Which of the crystals that contain germanium has the wanted Young's modulus

Target: a Young's modulus of 55.65 GPa, give or take 6.00 GPa. Candidates: 12 crystals that contain germanium. Method: LDA in Quantum ESPRESSO 7.5, one crystal per run.

From earlier calculations, the mean nearest-neighbour distance of each candidate is already known:

```
candidate     structure  mean nearest-neighbour distance (Å)
Mg2Ge      antifluorite                               2.7216
SiGe          NiAs type                               2.5866
SiGeSe2S2            C2                               2.1927
SiGe        zinc blende                               2.3798
BaMgGe     half-Heusler                               3.0983
ZrGeO4            I-4m2                               1.9156
SrMgGe     half-Heusler                               2.9775
CaMgGe     half-Heusler                               2.8637
ZrPdGe     half-Heusler                               2.6178
NiGe2          fluorite                               2.4314
ZrGe2SnO6        P4/mmm                               2.1637
TiMnIrGe          F-43m                               2.5519
```

Earlier results for crystals that contain germanium show that those with a larger mean nearest-neighbour distance mostly have a lower Young's modulus. That guides the choice here.

1. The first run, for NiGe2, gives 99.82 GPa.
2. The result is above the target, so we move to a larger mean nearest-neighbour distance. ZrPdGe has 2.6178 Å and gives 164.03 GPa.
3. ZrPdGe went the wrong way, against the rule of thumb. The mean nearest-neighbour distance does not decide everything. We continue. Since that is too high, we pick a crystal with a larger mean nearest-neighbour distance, namely BaMgGe at 3.0983 Å. It gives 29.93 GPa.
4. Join the last two results with a straight line and the target falls at a mean nearest-neighbour distance near 3.0061 Å. We take SrMgGe, with 2.9775 Å, and get 55.91 GPa.

That settles it. This crystal is the one looked for.